Question: which of 12 films with (10-10) faces has a density of states near the Fermi level of 0.324 states/eV per atom, within 0.040 states/eV per atom? The density of states near the Fermi level is calculated for one candidate at a time with PBEsol in VASP 6.6.1. Below are the candidates with their mean nearest-neighbour distance, obtained in earlier calculations.

```
candidate         crystal structure                     film  mean nearest-neighbour distance (Å)
ZnNiSn2(10-10)                P-3m1                    3.6 Å                               2.5145
V2WC3(10-10)                  P-62c                   12.8 Å                               2.0612
NbN(10-10)                NiAs type                   10.1 Å                               2.1674
ZrRu2(10-10)               P6_3/mmc                   13.3 Å                               2.6573
Hf3Ta(10-10)                      –  11 Å, Ta at the surface                               2.9030
LiC6(10-10)                  P6/mmm                    7.5 Å                               1.4858
NbFe2(10-10)               P6_3/mmc                    4.1 Å                               2.4268
Fe5Ge3Pb2(10-10)                  –   7 Å, Pb at the surface                               2.4463
SrMg2(10-10)               P6_3/mmc                   11.1 Å                               3.2923
Cr3NiSb4(10-10)               P-3m1                    3.4 Å                               2.4964
AlCu(10-10)                    R-3m                    4.8 Å                               2.4644
CoSn(10-10)                  P6/mmm                   12.1 Å                               2.5145
```

As earlier results for films with (10-10) faces show, a larger mean nearest-neighbour distance usually means a higher density of states near the Fermi level. Candidates are chosen with this in mind.

1. Starting with NbN(10-10) gives a density of states near the Fermi level of 0.387 states/eV per atom.
2. The value is above target. A smaller mean nearest-neighbour distance should help, so V2WC3(10-10) (mean nearest-neighbour distance 2.0612 Å) was run next and gives 0.714 states/eV per atom.
3. Contrary to the trend, V2WC3(10-10) moves the result away from the target. The search proceeds with mean nearest-neighbour distance as a rough guide only. Next, LiC6(10-10), picked for its smaller mean nearest-neighbour distance of 1.4858 Å because the last value was too high. It returns 0.310 states/eV per atom.

At 0.310 states/eV per atom, LiC6(10-10) satisfies the target in three runs.